Calculations with PBE+D3(BJ) in GPAW 26.7.0, one candidate at a time, should find which of 12 crystals of space group P4/nmm has a maximum zone-centre phonon frequency without LO shift of 177.8 cm⁻¹ within 10.0 cm⁻¹. For each candidate, the mean nearest-neighbour distance is already known from earlier calculations:

```json
[
  {"candidate": "HfSiTe", "mean nearest-neighbour distance (Å)": 2.75},
  {"candidate": "CuBr", "mean nearest-neighbour distance (Å)": 2.52},
  {"candidate": "SnPbO2", "mean nearest-neighbour distance (Å)": 2.29},
  {"candidate": "PbO", "mean nearest-neighbour distance (Å)": 2.33},
  {"candidate": "NaAgSe", "mean nearest-neighbour distance (Å)": 2.82},
  {"candidate": "HfSiSe", "mean nearest-neighbour distance (Å)": 2.66},
  {"candidate": "CuI", "mean nearest-neighbour distance (Å)": 2.66},
  {"candidate": "LiSbSe2", "mean nearest-neighbour distance (Å)": 2.67},
  {"candidate": "SnO", "mean nearest-neighbour distance (Å)": 2.24},
  {"candidate": "AgI", "mean nearest-neighbour distance (Å)": 2.89},
  {"candidate": "BiClO", "mean nearest-neighbour distance (Å)": 2.57},
  {"candidate": "ZrGeTe", "mean nearest-neighbour distance (Å)": 2.84}
]
```

The choice follows a trend from earlier results for crystals of space group P4/nmm: those with a larger mean nearest-neighbour distance mostly have a lower maximum zone-centre phonon frequency without LO shift. Starting with AgI, we find a maximum zone-centre phonon frequency without LO shift of 123.8 cm⁻¹. A smaller mean nearest-neighbour distance should raise the value, so we try NaAgSe (2.82 Å) and find 187.5 cm⁻¹. This crystal is therefore the one the search looks for.